# Finding the biaxial strain in the (0001) plane that gives NaScO2 (R-3m) a chosen density

The aim is to find the biaxial strain in the (0001) plane giving NaScO2 (R-3m) a density of 3.34 g/cm³, accurate to 0.01 g/cm³. Each run is a PBEsol calculation in Quantum ESPRESSO. The runs are restricted to 0, +1.5, +3 and +4.5 %. No other settings can be used.

We start at +3 %, which gives 3.42 g/cm³. As stretching a crystal usually lowers its density, and the result so far is too high, +4.5 % is tried next. It yields 3.34 g/cm³. This meets the target of 3.34 g/cm³ within the tolerance, so no further runs are needed.